Rigid-ion Morse calculations in LAMMPS 22 Jul 2025 are used to find the biaxial strain in the (0001) plane at which Mg3Al2O6 (R3m) has an in-plane stress of -5.60 GPa, to within 0.50 GPa. Only the settings -1.6, -0.8, +0.8 and +1.6 % are open for runs.

Initial setting +1.6 % gives 4.64 GPa. The last result is too high, and more stretching needs more tensile stress. The next run therefore uses -0.8 % and gives -2.60 GPa. Drawing a straight line through the last two results gives about -1.79 %. -1.6 % is the nearest setting and yields -5.39 GPa. This is within the tolerance, so the search ends.